For Cd2PF (R-3m), the task is to tune the pressure until the density is 7.29 g/cm³, within 0.06 g/cm³. Each setting is calculated with PBEsol in VASP. Only the settings 0, 2.5, 5 and 10 GPa are available for runs.

The first run, at 0 GPa, gives 6.48 g/cm³. Our current value was too low. Physics helps here: pressure raises the density. That fixes the side of the next setting, 2.5 GPa, and the run there gave 7.26 g/cm³. This lies close enough to the target value of 7.29 g/cm³, so no further runs are needed.